The task is to find the strain along [001] under uniaxial stress that brings the uniaxial stress of Ni3PtSi3Ge (Pm) to -4.1 GPa, within 0.4 GPa. Each run is a calculation with PBE in the unnamed plane-wave code. Calculations are available only at the following settings: -3, -1.5, +1.5 and +3 %.

A first calculation at +1.5 % yields 1.9 GPa. The current value is too high. We recall that more stretching needs more tensile stress. This points to -3 % as the next setting, and the calculation gives -4.3 GPa. The target of -4.1 GPa is thus met. The search required two runs. By interpolation, the setting for exactly -4.1 GPa is about -2.85 %.